**Finding the biaxial strain in the (001) plane that gives TiSiO4 (Pmma) a desired volume per atom**

Suppose we need the volume per atom of TiSiO4 (Pmma) to be 20.23 Å³, within 0.01 Å³. Calculations with rigid-ion Morse in LAMMPS tell us which biaxial strain in the (001) plane achieves this. Calculations are available only at the following settings: 0, +0.75, +1.5 and +2.25 %.

The first run, at 0 %, gives 19.98 Å³. The value so far is too low. Since stretching a crystal usually gives it more volume, the next setting to try is +0.75 %, which gives 20.07 Å³. Following a straight line through the previous two results leads to about +2.08 %, so the next run is at +2.25 %. It gives 20.23 Å³. This is within the tolerance, so the search ends here after three runs.